vdW-DF-cx calculations in SIESTA 5.4.2 are run on 11 crystals of space group R-3m that contain selenium, one at a time, until one shows a mean nearest-neighbour distance of 2.8725 Å within 0.0100 Å. Known values of mean atomic mass for all candidates:

| candidate | mean atomic mass (u) |
|---|---|
| AgBiSe2 | 118.7 |
| Sb2Se3 | 96.1 |
| MgHgSe2 | 95.7 |
| MgZnSe2 | 61.9 |
| Sn2TeSe | 111.0 |
| MgCdSe2 | 73.7 |
| Pb2SeS | 131.4 |
| Sn2SeS | 87.1 |
| Ga2Te2Se | 94.7 |
| HfSe2 | 112.1 |
| TlBiSe2 | 142.8 |

In earlier results on crystals of space group R-3m that contain selenium, the mean nearest-neighbour distance was mostly larger for those with a higher mean atomic mass. This trend guides the choice.

We begin with MgHgSe2. Its mean nearest-neighbour distance comes out as 2.7960 Å. This is too low, so the next candidate has a higher mean atomic mass: Sn2TeSe, at 111.0 u. It gives 3.0612 Å. A linear estimate from the last two results places the target near a mean atomic mass of 100.1 u. The closest candidate left is Sb2Se3, at 96.1 u, which yields 2.8716 Å. This meets the target: Sb2Se3 gives 2.8716 Å, found after three runs.